A target lattice parameter a of 5.2741 Å for Na2CO3 (P6_3/mmc), within 0.0070 Å, is approached by varying the share of Na replaced by Ag, with each run computed using MACE-MPA-0+D3(BJ) in MACE. Calculations were restricted to 0, 25, 50, 75 and 100 %.

The search is started at 25 %, where 5.2399 Å is obtained. As this value lies below the target and the direction of change is not yet known, a second run is performed at 0 %, giving 5.2711 Å. This satisfies the target of 5.2741 Å: at 0 %, a value of 5.2711 Å is obtained after two runs.